Question: which of 14 crystals that contain sulfur has an energy of the first bright exciton of 3.572 eV, within 0.090 eV? The energy of the first bright exciton is calculated one candidate at a time with HSE06+BSE in VASP. The crystal structures had been relaxed with HSE06+D3 before these calculations. The mean atomic mass is already known for every candidate:

```
candidate  structure  mean atomic mass (u)
ZrS2       CdI2 type                  51.8
HfS2       CdI2 type                  80.9
SO2             Aea2                  21.4
CS2             Pnma                  25.4
CSO              R3m                  20.0
H4CSN2        P2_1/c                   9.5
CS14            R-3m                  30.7
H4CSN2        Pmc2_1                   9.5
AlS         P6_3/mmc                  29.5
CS2             Cmce                  25.4
SiS2          P2_1/c                  30.7
H4CSN2       P-42_1m                   9.5
H4CSN2          Pnma                   9.5
CS2             Pbcn                  25.4
```

Among crystals that contain sulfur, a higher mean atomic mass has mostly gone with a lower energy of the first bright exciton in earlier results. The search uses this to pick candidates. CS2 (Cmce) is calculated first and gives 3.367 eV. Too low. CSO, whose mean atomic mass is 20.0 u, is lower in mean atomic mass and gives 4.902 eV. Above target. Next is SO2, with a higher mean atomic mass of 21.4 u: 3.628 eV. The result is close enough to 3.572 eV, and the search ends with this crystal.